PBE calculations in Quantum ESPRESSO 7.5 are used to find at which biaxial strain in the (0001) plane the strain normal to the plane of CsAg3O2 (P-3m1) equals 0.6 %, within 0.2 %. The accessible settings are limited to -1.6, -0.8, +0.8 and +1.6 %, and no intermediate values can be run.

The first run, at +1.6 %, gives -1.5 %. Because a crystal that is stretched in a plane usually gets thinner across it, a value that is too low indicates which side to search next. The choice is -0.8 %, giving 0.7 %. This meets the target: at -0.8 % the result is 0.7 %, after two runs in total. For exactly 0.6 %, interpolation between runs gives about -0.691 %.